At what biaxial strain in the (001) plane does the density of Al3GaO6 (Cm) reach 4.25 g/cm³, within 0.01 g/cm³? We answer this with PBEsol calculations in VASP. Pick from -1.5, -0.75, 0, +0.75 and +1.5 %. Those are the only settings we can run.

At 0 %, the first run gives 4.20 g/cm³. The last value was too low. Since stretching a crystal usually lowers its density, the right move is toward -1.5 %. The result there is 4.28 g/cm³. Draw a straight line through the last two results. It hits the target near -0.94 %. We run at -0.75 %, the closest setting we have, and get 4.24 g/cm³. The search ends here, after three runs, since this result meets the target within the tolerance.